**Finding the biaxial strain in its plane that gives In4Se3S (single layer) the wanted minimum direct gap**

Let's find which biaxial strain in its plane brings the minimum direct gap of In4Se3S (single layer) to 1.505 eV, within 0.020 eV. The calculations use PW91 in Quantum ESPRESSO. Just so it's clear, the relaxation of the structures was done earlier, with r2SCAN. We can only run the calculation at a fixed set of settings, namely 0, +0.8, +1.6 and +2.4 %.

Our first setting is +1.6 %, and it gives 1.371 eV.

The result is too low. To find out which direction helps, we make a second run at +0.8 %, which comes out at 1.500 eV. This result is within the tolerance, which ends the search.